A crystal with a chosen formation energy among crystals that contain tin

Which of 17 crystals that contain tin has a formation energy of −2.50 eV/atom, within 0.10 eV/atom? Runs with MACE-MPA-0 in MACE test one candidate at a time. The mean nearest-neighbour distance of every candidate is known from earlier calculations:

| candidate | mean nearest-neighbour distance (Å) |
|---|---|
| Cu2HgSnSe2S2 (Fmm2) | 2.41 |
| Al2Sn2O7 (C2/m) | 1.82 |
| NbSiSnC (P3m1) | 2.21 |
| SnPbO3 (I4/m) | 2.05 |
| MgHgSn2As4 (I-4) | 2.66 |
| NaSn2As2 (R-3m) | 2.80 |
| Si5Sn2C (Cmm2) | 2.20 |
| InSnO4 (I-4m2) | 2.10 |
| ZnCdSn2O6 (Cm) | 2.05 |
| ZnSnO3 (Pca2_1) | 2.04 |
| Si18GeSn (Cm) | 2.38 |
| CuAuSn2 (P3m1) | 2.69 |
| BaZrHfSnO6 (I-4) | 2.22 |
| BaSnB2O6 (R-3) | 1.59 |
| Ni3Sn4 (C2/m) | 2.61 |
| NaLaSn2O6 (P4/mmm) | 2.20 |
| Hf3Si2GeSn2O16 (Pmm2) | 1.90 |

Guide for the search: in earlier results for crystals that contain tin, the formation energy is mostly higher where the mean nearest-neighbour distance is larger.

First candidate: NaLaSn2O6. Its formation energy comes out at −2.23 eV/atom.

Above the target. Next candidate: InSnO4, with a smaller mean nearest-neighbour distance of 2.10 Å. Result: −1.36 eV/atom.

This step went away from the target, although the rule of thumb said otherwise. So the mean nearest-neighbour distance does not explain everything. InSnO4 is set aside, and the search continues. A result above the target was obtained, so Al2Sn2O7 was selected, having a smaller mean nearest-neighbour distance of 1.82 Å. The calculation gave −2.14 eV/atom.

A straight line through the last two results puts the target at a mean nearest-neighbour distance of about 1.69 Å. Of the candidates left, BaSnB2O6 comes nearest with 1.59 Å, and it gives −2.56 eV/atom.

The result is within the tolerance. This crystal is the answer. The search took four runs.